Using the unnamed code with PBEsol, we vary the pressure for Nb (bcc) until its Drude plasma energy comes to 9.65 eV, within 0.04 eV. We can run the calculation at 0, 5, 10, 15 and 20 GPa, but not at any other setting.

The search begins at 0 GPa, which gives 9.42 eV.

Run one was made at the edge of the available settings. Its value was too low, which leaves settings on one side only. Setting 10 GPa comes next and gives 9.90 eV.

A linear estimate from the last two runs puts the target near 4.8 GPa. We run at 5 GPa, the closest available setting, and obtain 9.67 eV.

With this, the target is met and the search is complete.